The task is to find the biaxial strain in the (100) plane at which TiTaSiGe (Pmn2_1) has a mean nearest-neighbour distance of 2.5931 Å. A result within 0.0006 Å counts. We use PBE in GPAW. Runs are possible at -1.5, -1, -0.5 and 0 %, and at no other setting.

The first run is at 0 %. It gives 2.6000 Å.

Physics tells us that stretching a crystal usually moves its atoms apart. The value is too high, so we step to −1 %. The result is 2.5928 Å. That is within the tolerance, so the search ends.